## Search over thickness of a film with (110) faces for a target minimum direct gap of AgGaS2 (I-42d)

This section determines the thickness of a film with (110) faces for which AgGaS2 (I-42d) has a minimum direct gap of 1.40 eV, with a tolerance of 0.06 eV. The calculations were done with VASP at the PBEsol level. Settings other than 4, 8, 12 and 16 Å cannot be run.

The search starts at 12 Å, with a result of 1.62 eV.
The result exceeds the target. A second run at 8 Å, needed to establish the direction, yields 1.80 eV.
The previous step led away from the target, so 16 Å, on the other side, is tried next. The result is 1.44 eV.
This meets the target of 1.40 eV within the tolerance, and the search stops here.